# Matching a wanted shortest interatomic distance for CdGa2Te4 (I-4) by adjusting the uniaxial strain along x

Find the uniaxial strain along x for which the shortest interatomic distance of CdGa2Te4 (I-4) is 2.634 Å, to within 0.001 Å. The shortest interatomic distance comes from PBEsol calculations in the unnamed plane-wave code. The available settings are 0, +0.75, +1.5 and +2.25 %. There are no runs at any other setting.

The first run is at 0 % and gives 2.631 Å.
The value so far is too low. Since stretching a crystal usually moves its atoms apart, the next setting to try is +0.75 %, on the side that this points to. It gives 2.634 Å.
That is close enough to 2.634 Å, within the tolerance, so the search ends after two runs.